The candidates are 12 crystals with the rock-salt structure. The goal is an elastic constant C44 of 66 GPa, within 6 GPa. We calculate the elastic constant C44 of one candidate after another, with PET-MAD-S 1.6 in UPET. The mean nearest-neighbour distance of every candidate is known from earlier calculations. Here they are.

```
candidate,mean nearest-neighbour distance (Å)
YTe,3.0769
CdO,2.3521
TiGe,2.5768
ZrGe,2.7322
GaN,2.1096
YS,2.7668
NbGe,2.6204
PbTe,3.2757
LuN,2.3565
LaSe,3.0506
WC,2.1787
SnSb,3.0615
```

Among crystals with the rock-salt structure, earlier results link mean nearest-neighbour distance and elastic constant C44. A larger mean nearest-neighbour distance mostly means a lower elastic constant C44. We pick candidates on that basis.

1. Start with YS. The result is 21 GPa.
2. Below the target. The next candidate, TiGe, has a smaller mean nearest-neighbour distance of 2.5768 Å. It gives 16 GPa.
3. The result for TiGe moved away from the target. This goes against the rule of thumb. So the mean nearest-neighbour distance is not all that counts. The search goes on. Since the value fell short of the target, CdO, with a smaller mean nearest-neighbour distance of 2.3521 Å, was calculated next, yielding 55 GPa.
4. The value is too low. A smaller mean nearest-neighbour distance should help, so we try WC (2.1787 Å). It gives 65 GPa.

This crystal matches the target. The search ends.